At which pressure does the density of Co2SiO4 (spinel) come to 5.26 g/cm³, within 0.02 g/cm³? The following runs with rigid-ion Morse in LAMMPS 22 Jul 2025 settle this. Runs are limited to 0, 4, 8 and 12 GPa, and no other setting can be chosen.

The search begins with a run at 0 GPa, which gives 5.14 g/cm³. The next run uses 8 GPa. It was chosen because the value so far is too low and because pressure raises the density. The result is 5.35 g/cm³.

Drawing a straight line through the last two results, we expect the target near 4.6 GPa. We run the closest available setting, 4 GPa, and get 5.25 g/cm³. Since this is close enough to 5.26 g/cm³, within the tolerance, no further runs are needed. The search took three runs in total.